The question is which of 10 crystals of space group P-42_1m reaches a density of 12.9 g/cm³, within 0.1 g/cm³. Candidates are calculated one after another using MACE-MPA-0 in MACE 0.3.16.

The table gives the mean atomic mass of each candidate, known in advance.

```
candidate,mean atomic mass (u)
YNbO4,41
Hf4CN,123
HfGeO4,53
TiSiO4,23
TiVO4,27
WO3,58
NbVO4,35
TaVO4,49
HfSiO4,45
ZrSiO4,31
```

Earlier results for crystals of space group P-42_1m show that those with a higher mean atomic mass mostly have a higher density. This guides the choice.

1. TiVO4 is calculated first and gives 4.3 g/cm³.
2. That is below the target, so the next candidate should have a higher mean atomic mass: Hf4CN, whose mean atomic mass is 123 u. It gives 12.9 g/cm³.

This is the crystal sought, and the search ends.